### Pressure needed to reach a target lattice parameter a for HfSn3O8 (Pmmm)

Sought here is the pressure that gives HfSn3O8 (Pmmm) a lattice parameter a of 3.5330 Å within 0.0010 Å. The values come from PET-OMAD-S+D3(BJ) in UPET. Sampling is restricted to 0, 1.5, 3, 4.5 and 6 GPa, with nothing in between.

Starting at 3 GPa yields 3.5268 Å. So far the result is too low. Because pressure usually shortens the lattice parameters, the search turns to 1.5 GPa. The run there gives 3.5333 Å.

This falls within the tolerance, so the search for 3.5330 Å ends with two runs. Exactly 3.5330 Å would correspond, by interpolation, to about 1.57 GPa.